The question is at which share of In replaced by Ga the band gap of ZnIn2Te4 (I-4) reaches 0.87 eV, within 0.01 eV. Calculations with PBEsol in SIESTA are used to answer it. Runs can be carried out at 0, 25, 50, 75 and 100 %, and at no other setting.

The initial run is made at 75 % and gives 1.01 eV.

This value is too high. One run does not show which way to move, so a second run is made at 25 %. It gives 0.86 eV.

With this value the target is reached within the tolerance. The search is complete.